### Searching among crystals that contain molybdenum for a crystal with a given effective hole mass

The task is to pick from 9 crystals that contain molybdenum one whose effective hole mass is 0.772 mₑ, to within 0.009 mₑ. I run PBE+D3(BJ) calculations in the unnamed code for one candidate after another. For each candidate I already know the band gap from earlier calculations:

```
candidate	band gap (eV)
WMo3Se4S4 (Cm)	0.8
MoTeS (P6_3mc)	0.4
MoTeS (R3m)	0.4
MoS2 (R3m)	0.8
MoSeS (R3m)	0.7
WMo3SeS7 (P3m1)	0.6
WMo3Se2S6 (Pm)	0.7
WMoTe4 (Cm)	0.7
W2Mo2SeS7 (Pm)	0.8
```

Earlier results for crystals that contain molybdenum show that those with a larger band gap mostly have a smaller effective hole mass. I use this to choose the next candidate.

I start with WMo3SeS7, whose effective hole mass comes out as 0.938 mₑ. The value is too high, so the next candidate is MoSeS, with a larger band gap of 0.7 eV. It yields 0.774 mₑ. Answer: MoSeS. Its value of 0.774 mₑ meets the target after two runs.